# Screening crystals of three elements for a target shear modulus

One by one, 12 crystals of three elements can be calculated with PET-OMat-S in UPET. The question is which of them has a shear modulus of 104.8 GPa, within 3.0 GPa. The following table lists the volume per atom of the candidates, known from earlier calculations.

```
candidate,structure,volume per atom (Å³)
Nb4VN5,P-6m2,10.645
Mg3ZnSe4,P-43m,26.133
Ti3Al2Cu,P2/m,15.523
GaIn5P6,Pm,25.457
TaNb4N5,C2/m,11.085
AuRuGe2,Pmn2_1,16.915
CdCo3O4,P3m1,13.422
Fe3Ni5Pt4,Amm2,12.857
CoRuSi2,P2_1,12.132
ZrTa7Si8,Amm2,16.357
Sn4Te3Se,P4/mmm,31.659
ZrNbCu2,Pmma,16.355
```

Among crystals of three elements, a larger volume per atom has mostly gone with a lower shear modulus in earlier results, and the search uses this to pick candidates. The first candidate is Mg3ZnSe4, with a shear modulus of 18.6 GPa. The value is below the target, so the next choice is Ti3Al2Cu, with a smaller volume per atom of 15.523 Å³, and it gives 47.8 GPa. The value falls short, which calls for a smaller volume per atom. Next comes Nb4VN5, with 10.645 Å³, and it yields 204.9 GPa. A straight-line estimate from the last two runs calls for a volume per atom of around 13.753 Å³. Next comes CdCo3O4, the nearest remaining candidate at 13.422 Å³, which gives 23.3 GPa. The last two results, taken along a straight line, suggest a volume per atom of about 12.176 Å³. Among the remaining candidates, CoRuSi2 with 12.132 Å³ lies closest. Its result is 94.6 GPa. A linear estimate from the last two results points to a volume per atom near 11.947 Å³. The closest remaining candidate is TaNb4N5, with 11.085 Å³, and its result is 104.1 GPa. That matches the target of 104.8 GPa within the tolerance, so the search ends with this crystal.